This entry finds the biaxial strain in the (0001) plane at which the volume per atom of FeCoSi4 (R-3m) reaches 12.457 Å³, within 0.030 Å³. Calculations with PBEsol in GPAW 26.7.0 supply each value. Runs are possible at -2.4, -1.2, 0, +1.2 and +2.4 % only.

At 0 %, the first calculation gives 12.710 Å³. The current value is too high. It is known that stretching a crystal usually gives it more volume. This points the search to -2.4 %, and the run there gives 12.472 Å³. The value falls within the tolerance of the target, which ends the search.